The aim is to find the biaxial strain in the (001) plane at which AlFeRe2 (Pmmm) has a volume per atom of 13.303 Å³ within 0.008 Å³, using PBEsol calculations in GPAW 26.7.0. Runs are available only at -2.25, -1.5, -0.75 and 0 %.

At 0 %, the starting point, the result is 13.387 Å³.
Because stretching a crystal usually gives it more volume, a value that is too high calls for a move toward -0.75 %. That run gives 13.304 Å³.
The search is complete after two runs, since this value is within the tolerance.